Using PBEsol in the unnamed plane-wave code, we calculate the mean nearest-neighbour distance of one candidate after another from 11 crystals that contain rhodium until one comes within 0.01 Å of 2.72 Å. As a guide, the table below shows the mean atomic mass of each candidate, known beforehand.

```
candidate,structure,mean atomic mass (u)
CuRh2,I4/mmm,90
Pt3Rh,P4/mmm,172
Ag2RhIr,P3m1,128
Co6PtRh4Ir,P1,96
TiMnRhGe,F-43m,70
CoPd2Rh,C2/m,94
RhRu3,P-6m2,102
ScRh3B,Pm-3m,73
Cu3Rh,Cmmm,73
Al4RhRu3,Im-3m,64
Cu6PtRh,P-6m2,85
```

For crystals that contain rhodium, previous results indicate that the mean nearest-neighbour distance is mostly larger where the mean atomic mass is higher. The search makes use of this when choosing the next crystal.

For the first candidate, Cu3Rh, the mean nearest-neighbour distance comes out at 2.56 Å. The result is below the target. We therefore move to a higher mean atomic mass and take RhRu3 (102 u), which gives 2.62 Å. As the result lies below the target, the next choice is Ag2RhIr, with a higher mean atomic mass of 128 u. It gives 2.68 Å. That is too low, so the next candidate is a crystal with a higher mean atomic mass: Pt3Rh, whose mean atomic mass is 172 u. It gives 2.72 Å. That matches the target, 2.72 Å, and the search ends here.